Target: a density of states near the Fermi level of 0.57 states/eV per atom, within 0.04 states/eV per atom, among 9 films that contain titanium. Calculations are PBEsol in the unnamed plane-wave code, one candidate per run.

Earlier calculations give the following mean nearest-neighbour distances for the candidates:

```
candidate,crystal structure,film,mean nearest-neighbour distance (Å)
Ti3Sn(110),Fm-3m,4.6 Å,2.6545
TiAl5Ru6(010),Cmmm,6.3 Å,2.5613
Ti2VCN2(11-20),P3m1,4.4 Å,1.9987
Hf3TiC4(110),P4/mmm,6.8 Å,2.2007
Ti2Ga(10-10),P6_3/mmc,15.5 Å,2.5923
HfTiCN(11-20),R3m,4.7 Å,2.0982
TiTaAl2Ag4(110),–,"8 Å, Ta at the surface",2.6681
TiWC2(11-20),R-3m,4.6 Å,2.0792
Ti2Ru2SO7(010),–,"13 Å, S at the surface",1.9266
```

Previous results for films that contain titanium link a larger mean nearest-neighbour distance with a higher density of states near the Fermi level in most cases, and I choose the next candidate with that in mind.

First run: TiTaAl2Ag4(110), with a density of states near the Fermi level of 0.65 states/eV per atom. Too high. I moved to Ti2Ga(10-10), whose mean nearest-neighbour distance is smaller (2.5923 Å), and got 1.41 states/eV per atom. Against the rule of thumb, Ti2Ga(10-10) took the result further from the target, which shows the mean nearest-neighbour distance is not all that matters. To bring the value down I chose Ti2Ru2SO7(010), whose mean nearest-neighbour distance of 1.9266 Å is smaller. Its result is 0.57 states/eV per atom. That matches 0.57 states/eV per atom within tolerance, so I have my crystal.